At what share of Ti replaced by Al does Ti2O3 (R-3c) have a density of 3.8 g/cm³, within 0.1 g/cm³? Calculations with PBE in GPAW 26.7.0 answer this. Runs exist for 0, 25, 50, 75 and 100 % only.

The first run, at 0 %, gives 4.5 g/cm³. Too high a value at the very first setting, which lies at one end of the range, leaves settings on one side only. Of these, 25 % is tried next and gives 4.3 g/cm³. A further step in the same direction, to 75 %, returns 4.0 g/cm³. The last step went the right way but not far enough, so the next run goes further, to 100 %. It gives 3.8 g/cm³. Here the result is close enough to 3.8 g/cm³ to fall within the tolerance, which ends the search.

The table below gives every run in the sequence in which it was performed.

\begin{tabular}{lr}
\hline
share replaced (\%) & density (g/cm³) \\
\hline
0 & 4.5 \\
25 & 4.3 \\
75 & 4.0 \\
100 & 3.8 \\
\hline
\end{tabular}